**Volume per atom as a criterion for choosing among crystals of space group I4/mcm**

Among 10 crystals of space group I4/mcm, one is sought whose volume per atom equals 23.9 Å³ to within 0.8 Å³. Candidates are calculated in turn with r2SCAN, using GPAW. The following table gives the mean atomic mass of every candidate, which is available beforehand:

| candidate | mean atomic mass (u) |
|---|---|
| SrPbO3 | 69 |
| AgAuF4 | 63 |
| Mo5SiB2 | 66 |
| Cr2B | 38 |
| TlS | 118 |
| TlAgI2 | 142 |
| NbV4Si3 | 48 |
| InS | 73 |
| InTe | 121 |
| InSe | 97 |

Within crystals of space group I4/mcm, earlier calculations show that a larger volume per atom mostly accompanies a higher mean atomic mass. Candidates are chosen with this in mind.

1. For Mo5SiB2, the first candidate, the calculation yields 12.6 Å³.
2. As the result falls short of the target, the next candidate should have a higher mean atomic mass. InSe, with 97 u, gives 28.1 Å³.
3. This is too high, so a crystal with a lower mean atomic mass is taken next: InS, whose mean atomic mass is 73 u. It gives 25.4 Å³.
4. The value lies above the target. The search therefore turns to SrPbO3, whose mean atomic mass of 69 u is lower, and obtains 14.7 Å³.

The search ends without a match. From the results so far and the rule that guided the search, the wanted crystal should have a mean atomic mass between 69 u and 73 u. None of the untried candidates falls in that range. The closest result was that of InS, at 25.4 Å³.